Picking one of the crystals of space group P4mm by its Fermi velocity

The question was which of 11 crystals of space group P4mm had a Fermi velocity of 3.69 ×10⁵ m/s, within 0.20 ×10⁵ m/s. We calculated the Fermi velocity one candidate at a time, with WC in Quantum ESPRESSO. Before these calculations, the structures were relaxed with PBE. The mean atomic mass was already known for every candidate. It is listed below.

<table>
<tr><th>candidate</th><th>mean atomic mass (u)</th></tr>
<tr><td>NbAlNiCu</td><td>60.53</td></tr>
<tr><td>AlNiCuW</td><td>83.27</td></tr>
<tr><td>CoNi2Pt</td><td>92.85</td></tr>
<tr><td>Al2NiCu</td><td>44.05</td></tr>
<tr><td>Al2CuPt</td><td>78.15</td></tr>
<tr><td>AuBiO2</td><td>109.49</td></tr>
<tr><td>AuAsO2</td><td>75.97</td></tr>
<tr><td>NiPtRu2</td><td>113.98</td></tr>
<tr><td>FeNi2Pt</td><td>92.08</td></tr>
<tr><td>Ni2PdPt</td><td>104.72</td></tr>
<tr><td>TiAlNiCu</td><td>49.27</td></tr>
</table>

For crystals of space group P4mm, earlier data linked mean atomic mass and Fermi velocity. A higher mean atomic mass mostly came with a lower Fermi velocity. That guided which candidate we tried.

1. We started with Ni2PdPt. It gave 2.64 ×10⁵ m/s.
2. The result was below the target. We chose FeNi2Pt, whose mean atomic mass was lower at 92.08 u. It gave 2.87 ×10⁵ m/s.
3. The linear estimate gave a mean atomic mass of about 47.02 u. TiAlNiCu, at 49.27 u, was the nearest candidate left. Its result was 3.49 ×10⁵ m/s.

That was within the tolerance, so this crystal was the one sought. No more crystals were tried.